### Determination of the thickness of a film with (11-20) faces that sets the band gap of YH2Cl (P6/mmm)

The aim is to find the thickness of a film with (11-20) faces at which YH2Cl (P6/mmm) has a band gap of 0.6 eV, within 0.1 eV. The band gap is calculated with LDA in SIESTA. Structural relaxation was done in advance, with r2SCAN. Runs are possible only at the following settings: 3.8, 7.6, 11.4 and 15.2 Å.

The search starts at 7.6 Å, which gives 1.5 eV. Since the value is too high and its dependence on the setting is not yet known, a second run is made at 15.2 Å. It gives 0.6 eV. With this result inside the tolerance of the target, the search is complete.